## Setting the mean nearest-neighbour distance of MoSi2 (I4/mmm) by varying the shear strain between [001] and [110]

The task is to find the shear strain between [001] and [110] at which MoSi2 (I4/mmm) has a mean nearest-neighbour distance of 2.532 Å, to within 0.002 Å. Each run uses LDA in CP2K. Runs can only be done at 0, +1.8, +3.6 and +5.4 %. Nothing in between is available.

A first run at 0 % gives a value of 2.570 Å. With the first run at an extreme setting giving too high a value, there was only one way to go, and +3.6 % was run next, giving 2.550 Å. From a linear estimate through the last two points, the target lies near +6.8 %. The closest available setting, +5.4 %, yields 2.532 Å. This lies within the tolerance, and the search ends.